Take RuBiO3 (R3c). Which biaxial strain in the (0001) plane gives it a mean nearest-neighbour distance of 2.1170 Å, to within 0.0006 Å? We'll find out by running PBE in VASP. We can't pick any setting we like. We can run at -3.6, -2.4, -1.2 and 0 %, and only there.

The first run is at 0 %, and it gives 2.1291 Å. Our value is too high. Because stretching a crystal usually moves its atoms apart, the next step is -1.2 %. It gives 2.1212 Å. A linear estimate from the last two runs says about -1.8 %. Closest available is -2.4 %. It gives 2.1199 Å. We're closer, but not there yet. Keep going, to -3.6 %. That gives 2.1168 Å. That is inside the tolerance. We end the search after four runs.